At which share of Ga replaced by Zn does the lattice parameter b of AlGa3PN3 (Cm) reach 3.25 Å, within 0.01 Å? Answered by r2SCAN calculations in the unnamed plane-wave code. The settings are limited to 0, 5.56, 8.33 and 16.67 %.

Run 1, at 0 %, gives 3.33 Å. Since the first run already sat at an end of the range and came out too high, the search can only move the other way. 8.33 % gives 3.25 Å. That meets the target of 3.25 Å within tolerance after two runs. Search complete.